Finding the thickness of a film with (10-10) faces that gives HgS (wurtzite) a chosen electron affinity

The thickness of a film with (10-10) faces is varied for HgS (wurtzite). The aim is an electron affinity of 5.237 eV, with a tolerance of 0.040 eV. GPAW 26.7.0 computes each run with PBE. We can run the calculation at 3.7, 7.4, 11 and 14.7 Å, and at no other setting.

A run at 3.7 Å comes first. It returns 4.524 eV. An extreme setting was tried first. The value there is too low. Only one direction is left open. Setting 7.4 Å is run next. It yields 4.876 eV. This moved toward the target but did not reach it. The next setting is 14.7 Å, beyond the last. It yields 5.229 eV. The result is close enough to 5.237 eV. No further run is needed.